### Screening crystals that contain lithium for a target maximum zone-centre phonon frequency without LO shift

Which of 15 crystals that contain lithium has a maximum zone-centre phonon frequency without LO shift of 301 cm⁻¹, within 20 cm⁻¹? We calculate the maximum zone-centre phonon frequency without LO shift one candidate at a time with SevenNet-l3i5 in SevenNet 0.13.0.

Each candidate's mean nearest-neighbour distance, taken from earlier calculations, is listed in the table.

| candidate | structure | mean nearest-neighbour distance (Å) |
|---|---|---|
| Li2NbAsO6 | R-3 | 1.904 |
| Li2Al3AuO6 | C2/m | 1.898 |
| Li3NbTe3S | R3m | 2.470 |
| LiZrNbAg | Pmm2 | 2.698 |
| Li2Pd3SO8 | R-3m | 1.844 |
| LiInTe2 | I-42d | 2.794 |
| LiZnCu2 | P4/mmm | 2.616 |
| NaLiO2 | P6_3/mmc | 1.943 |
| Li4ZrS3O | Cmc2_1 | 2.182 |
| LiGaSeS | I2_12_12_1 | 2.384 |
| Li2TaNbO6 | Fm-3m | 2.147 |
| LiAl2AgO4 | P-6m2 | 1.897 |
| LiAlO2 | Cmmm | 1.826 |
| Li2MgGeO4 | C2/m | 1.984 |
| Li2TaNbS6 | R3 | 2.389 |

Guided by earlier results, in which crystals that contain lithium with a larger mean nearest-neighbour distance mostly show a lower maximum zone-centre phonon frequency without LO shift, the search proceeds accordingly.

The first candidate, Li2MgGeO4, gives 596 cm⁻¹.

Too high. A larger mean nearest-neighbour distance is needed, so Li3NbTe3S (mean nearest-neighbour distance 2.470 Å) is calculated, giving 444 cm⁻¹.

This is too high, so a crystal with a larger mean nearest-neighbour distance follows: LiZnCu2 (2.616 Å), giving 439 cm⁻¹.

The result exceeds the target. Next is LiInTe2, with a larger mean nearest-neighbour distance of 2.794 Å, which yields 311 cm⁻¹.

This is the crystal sought, found after four runs.